Problem: which of 8 crystals that contain magnesium has an effective hole mass of 0.29 mₑ, within 0.03 mₑ? The effective hole mass is calculated for one candidate at a time with LDA in VASP. Before starting, we collect the band gap of each candidate from earlier calculations in a table.

| candidate | structure | band gap (eV) |
|---|---|---|
| MgSnO3 | R-3 | 2.89 |
| MgZnCd4S6 | Pm | 1.36 |
| MgPbS2 | R3m | 1.05 |
| MgCd3Te2Se2 | P3m1 | 0.43 |
| Mg5CdTe3S3 | P3m1 | 0.72 |
| Mg2ZnO3 | P-3m1 | 3.34 |
| Mg6Te3SeS2 | Cm | 2.00 |
| Mg3ZnO4 | P3m1 | 2.18 |

Here we rely on earlier results for crystals that contain magnesium, in which a larger band gap mostly goes together with a larger effective hole mass.

To start, we take Mg3ZnO4, which gives 1.00 mₑ. Too high, then. Next is Mg5CdTe3S3, whose band gap of 0.72 eV is smaller, and it yields 0.33 mₑ. Drawing a straight line through the last two points suggests a band gap of roughly 0.63 eV. We take MgCd3Te2Se2, with 0.43 eV, and obtain 0.22 mₑ. After three runs, the search stops. Given the results and the guiding rule, the wanted crystal should have a band gap between 0.43 eV and 0.72 eV, yet no candidate still untried lies in that range. Of all the crystals computed, Mg5CdTe3S3 came closest, with 0.33 mₑ.